From 11 films that contain gallium, a crystal is to be identified whose minimum direct gap is 0.76 eV, within 0.04 eV. The minimum direct gap is obtained one candidate at a time from PBEsol calculations in VASP 6.6.1. The values of mean nearest-neighbour distance from earlier calculations are collected in the following table.

\begin{tabular}{lrrr}
\hline
candidate & crystal structure & film & mean nearest-neighbour distance (Å) \\
\hline
GaN(110) & zinc blende & 9.6 Å & 1.9031 \\
Ga3NO3(0001) & P6\_3/m & 6.2 Å & 1.8004 \\
GaP(11-20) & wurtzite & 11.5 Å & 2.3263 \\
Al2GaB3N6(10-10) & P31m & 4.3 Å & 1.5777 \\
Ga3As2P(010) & Imm2 & 5.9 Å & 2.3924 \\
AlGaSbP(11-20) & P3m1 & 8.2 Å & 2.4157 \\
GaIn2Sb3(010) & Imm2 & 20.3 Å & 2.7131 \\
Al2Ga2SbAsP2(010) & Cm & 4.0 Å & 2.3531 \\
Al2GaAsP2(010) & Imm2 & 7.8 Å & 2.3559 \\
Ga2In3As5(11-20) & R3m & 8.4 Å & 2.5137 \\
GaAlSb2(010) & Pmc2\_1 & 7.5 Å & 2.6313 \\
\hline
\end{tabular}

The choice is guided by earlier results for films that contain gallium: where the mean nearest-neighbour distance is larger, the minimum direct gap mostly takes a smaller value. The search begins with Ga2In3As5(11-20). Its minimum direct gap is calculated to be 0.97 eV. The value is too high. Taking GaAlSb2(010) next, whose mean nearest-neighbour distance is 2.6313 Å and thus larger, gives 0.74 eV. As this agrees with the target value of 0.76 eV within the tolerance, this crystal is the one sought.